Calculations with PET-OMat-S in UPET, one candidate at a time, are used to find which of 11 crystals that contain arsenic has a transverse speed of sound of 2.616 km/s, within 0.050 km/s.

The table below lists the candidates with their mean atomic mass, which is already known.

| candidate | structure | mean atomic mass (u) |
|---|---|---|
| Ga4SbAs3 | P-43m | 78 |
| Al3AsP2 | P-4m2 | 36 |
| Ga2In3As3P2 | Imm2 | 77 |
| GaIn2Sb2As | Pmn2_1 | 103 |
| Ga5AsN4 | R3m | 48 |
| GaIn5As2P4 | P1 | 76 |
| Ga3As2P | I-4m2 | 65 |
| In4SbAs3 | Amm2 | 101 |
| AlGa2Cd3As3Se3 | Cm | 80 |
| ZnSiSbAs | C2 | 73 |
| FeMoAs2 | Pmn2_1 | 75 |

Among crystals that contain arsenic, a higher mean atomic mass mostly goes with a lower transverse speed of sound, according to earlier results. This helps us choose the next candidate. For the first candidate, GaIn2Sb2As, we obtain a transverse speed of sound of 2.074 km/s. Too low. We therefore choose AlGa2Cd3As3Se3, whose mean atomic mass is lower (80 u), and find 2.233 km/s. This is too low, so we turn to a crystal with a lower mean atomic mass: Ga3As2P, with 65 u. It gives 2.924 km/s. A straight line through the last two results puts the target at a mean atomic mass of about 72 u. Of the remaining crystals, ZnSiSbAs comes nearest (73 u), and it gives 2.616 km/s. That matches the target of 2.616 km/s, and the search is complete.